The runs below search 12 crystals that contain tin for one whose band gap is 5.466 eV, allowing 0.200 eV either way. Each run covers one candidate and uses HISS in the unnamed code. The geometries were not relaxed with the method used for the values here, but with r2SCAN.

Each candidate's mean atomic mass was available from the start and is listed below.

```
candidate	mean atomic mass (u)
AuSn (NiAs type)	157.84
AuSn (CsCl type)	157.84
AlFe6SnC2 (Fm-3m)	50.48
CdAg2SnSe4 (I-42m)	95.34
ZrSnO4 (P2_1/c)	45.66
HfSnO4 (P2_1/c)	60.20
MgCdSn2P4 (I-4)	62.25
NiPdSn4 (P4/mmm)	106.66
AuSn (P2_1/m)	157.84
AuSnAs (C2)	130.20
ZnSnO3 (R-3)	46.42
Ba2TiSnO6 (P4mm)	53.72
```

Within crystals that contain tin, previous results show an opposite trend between the two properties: as the mean atomic mass increases, the band gap mostly decreases. The next candidate is chosen with this in mind.

For the first candidate, CdAg2SnSe4, the calculation gives 1.072 eV. That is below the target. The next candidate therefore has a lower mean atomic mass: ZrSnO4, at 45.66 u, which gives 5.372 eV. It matches the target of 5.466 eV, so the search ends here.